Task: find the strain along [0001] under uniaxial stress at which the band gap of Al2O3 (R-3c) reaches 5.968 eV, within 0.006 eV. We answer this with PBEsol calculations in VASP 6.6.1. Pick the setting from this list: -3, -2, -1 and 0 %. Other values cannot be run.

Run 1 is at 0 %. We get 6.035 eV. The result of the first run, at an end setting, is too high. This leaves settings on one side only. So −1 % is the next choice. It gives 6.008 eV. The result moved toward the target but did not reach it. So we go on to −3 % and get 5.916 eV. A straight line through the last two runs reaches the target at about −1.9 %. The nearest available setting is −2 %. It gives 5.968 eV. This lies within the tolerance. The search took four runs.

For reference, the table below lists the runs in the order in which they were carried out.

| strain (%) | band gap (eV) |
|---|---|
| 0 | 6.035 |
| −1 | 6.008 |
| −3 | 5.916 |
| −2 | 5.968 |